This search runs through 8 crystals of space group P-43m to find a band gap of 1.4 eV, allowing 0.1 eV. Calculations with SCAN in VASP 6.6.1 are done for one crystal at a time. The structures used here are those obtained by relaxation with PBE.

Known values of mean atomic mass for the candidates are listed below.

```
candidate	mean atomic mass (u)
Hg4TeSe3	145.9
Zn4TeSe3	78.3
Al4SbAs3	56.8
NaLi4Ag3S4	41.9
In4AsN3	72.0
Al5Ga3Au4	94.3
Ga4Sb3P	84.4
Cd4TeSe3	101.8
```

For crystals of space group P-43m, earlier results indicate that the band gap is mostly smaller where the mean atomic mass is higher. This serves as a guide.

The calculation for In4AsN3, the first candidate, yields 0.0 eV. The result falls short of the target. The next candidate should have a lower mean atomic mass, and NaLi4Ag3S4, at 41.9 u, is chosen. It yields 1.5 eV. The search is complete. This crystal is the one that was looked for.